In this section I try to find which of 10 crystals that contain indium has a density of states near the Fermi level of 0.34 states/eV per atom to within 0.01 states/eV per atom, calculating the density of states near the Fermi level of one candidate after another with PBE+D3(BJ) in CP2K 2026.2. Earlier calculations provide the mean nearest-neighbour distance of all the candidates, and these values are collected in the following table.

```json
[
  {"candidate": "In2AgSn2 (I4mm)", "mean nearest-neighbour distance (Å)": 3.14},
  {"candidate": "In2PN (R3m)", "mean nearest-neighbour distance (Å)": 2.29},
  {"candidate": "In3AsPN (P3m1)", "mean nearest-neighbour distance (Å)": 2.39},
  {"candidate": "GaInSbAs (R3m)", "mean nearest-neighbour distance (Å)": 2.62},
  {"candidate": "GaInBiP (R3m)", "mean nearest-neighbour distance (Å)": 2.51},
  {"candidate": "In2TeS2 (I4/mmm)", "mean nearest-neighbour distance (Å)": 2.83},
  {"candidate": "InCu6Sn (P4/mmm)", "mean nearest-neighbour distance (Å)": 2.70},
  {"candidate": "InCd3 (Immm)", "mean nearest-neighbour distance (Å)": 2.97},
  {"candidate": "In2CuAg5 (Pm)", "mean nearest-neighbour distance (Å)": 2.85},
  {"candidate": "In2BSb3 (Imm2)", "mean nearest-neighbour distance (Å)": 2.48}
]
```

Previous results for crystals that contain indium reveal a tendency for a larger mean nearest-neighbour distance to accompany a higher density of states near the Fermi level, and the candidates were chosen with this in mind.

The first candidate is In2CuAg5, whose density of states near the Fermi level comes out as 0.32 states/eV per atom. As this is too low, a crystal with a larger mean nearest-neighbour distance was needed, so InCd3 (mean nearest-neighbour distance of 2.97 Å) came next and gave 0.33 states/eV per atom. This value is sufficiently close to the target, so this crystal is the one the search was aiming for.